### Pressure as a means of setting the mean nearest-neighbour distance of SrSnO3 (cubic perovskite)

At which pressure does the mean nearest-neighbour distance of SrSnO3 (cubic perovskite) reach 2.202 Å, within 0.002 Å? Calculations with PET-OMat-S in UPET 0.3.1 are used to answer this. Calculations are available at 0, 2.5, 5 and 10 GPa and at no other settings.

A first calculation is made at 0 GPa and returns 2.226 Å. So far the result is too high. It is known that pressure usually brings the atoms closer together, and this points the search toward 2.5 GPa. The value there is 2.214 Å.

A straight line through the last two runs reaches the target at about 5.0 GPa. The nearest available setting is 5 GPa, which gives 2.203 Å. Here the result agrees with the target of 2.202 Å to within the tolerance, and the search closes after three runs.